The question for this entry: at which biaxial strain in the (11-20) plane does the volume per atom of ScGaN2 (P3m1) reach 13.539 Å³, within 0.020 Å³? We answer it with PBE calculations in VASP. The setup allows runs at 0, +1, +2 and +3 % and at nothing in between.

At 0 % the result is 13.227 Å³.

Our last value was too low, and since stretching a crystal usually gives it more volume, we know where to look next. The run at +2 % gives 13.546 Å³.

That is within the tolerance, so the search ends here.